I looked for the pressure at which the minimum direct gap of K2BaGeO4 (I-4) reaches 3.71 eV, within 0.04 eV, by calculating it with PBEsol in Quantum ESPRESSO. Only 0, 3, 6 and 12 GPa can be used as settings.

At 3 GPa, the first calculation yields 3.28 eV.

The result falls short of the target, but from one run I cannot tell whether to increase or decrease the setting. A second run at 12 GPa gives 3.71 eV. That is close enough to the target of 3.71 eV, and no further runs were needed.